The uniaxial stress of VWSi4 (Cmmm) depends on the strain along [100] under uniaxial stress. Target: 3.593 GPa, tolerance 0.400 GPa. Each run is a PET-OMAD-S calculation in UPET 0.3.1. We can run at -1, -0.5, +0.5 and +1 % and at no other setting.

We begin at -1 % and get -4.042 GPa. It is known that more stretching needs more tensile stress. The value is too low, so +0.5 % is the next setting. It gives 1.933 GPa. By a straight line through the last two results, the target lies at about +0.92 %. Closest setting: +1 %. It gives 3.813 GPa. The target was 3.593 GPa. This result is within the tolerance, so the search stops.